Calculations with LDA, performed with FLEUR, are used to establish at which number of layers the band gap of ZrS2 (CdI2 type) comes to 0.981 eV within 0.010 eV. The structures used here had previously been relaxed with PBE+D3(BJ). The settings open to calculation are restricted to 1, 2, 3 and 5 layers.

At 2 layers, the first run yields 0.879 eV. This falls short of the target, but one run alone does not reveal how the value responds to the setting. A second run at 5 layers gives 0.708 eV. Since the last step led away from the target, the direction is reversed and the run is made at 1 layer. The result is 0.976 eV. This value lies within the tolerance of the target, so the search is concluded after three runs.